In this part we want to find which of 14 films with (0001) faces has a work function of 5.120 eV, within 0.070 eV. The work function is calculated for one candidate at a time with PBE in Quantum ESPRESSO 7.5. From earlier calculations we already know the mean nearest-neighbour distance for every candidate. These values are shown here:

```
candidate,crystal structure,film,mean nearest-neighbour distance (Å)
Rh2O3(0001),R-3c,4.7 Å,1.955
Mg3Au(0001),P6_3/mmc,8.6 Å,2.785
Mg2AlAu(0001),–,"8 Å, Al at the surface",2.737
Cu(0001),–,"8 Å, Cu at the surface",2.523
Ru(0001),hcp,17.2 Å,2.626
Cu2Ag(0001),–,"7 Å, Cu at the surface",2.713
Cd2Pb3(0001),–,"15 Å, Cd at the surface",3.456
Li(0001),hcp,5.1 Å,2.918
NbC(0001),–,"9 Å, Nb at the surface",2.102
Ag(0001),P6_3/mmc,7.3 Å,2.920
Tc(0001),hcp,13.2 Å,2.609
KLi2Bi(0001),–,"8 Å, K at the surface",2.986
Zn(0001),hcp,9.9 Å,2.625
Zr2Ti9Sn(0001),–,"7 Å, Zr at the surface",2.866
```

Among films with (0001) faces, earlier results show that a smaller work function is mostly found where the mean nearest-neighbour distance is larger. This guided our choice.

For Zn(0001), our first candidate, we get a work function of 4.190 eV.

The value is below the target, so we picked NbC(0001), which has a smaller mean nearest-neighbour distance (2.102 Å). Its result is 3.535 eV.

Against our rule of thumb, NbC(0001) ends up further from the target. This shows that the mean nearest-neighbour distance is not the only thing that counts, so we continued the search. We fell short. So we pick Rh2O3(0001), which has a smaller mean nearest-neighbour distance of 1.955 Å. The result is 5.142 eV.

So this is the crystal we were looking for.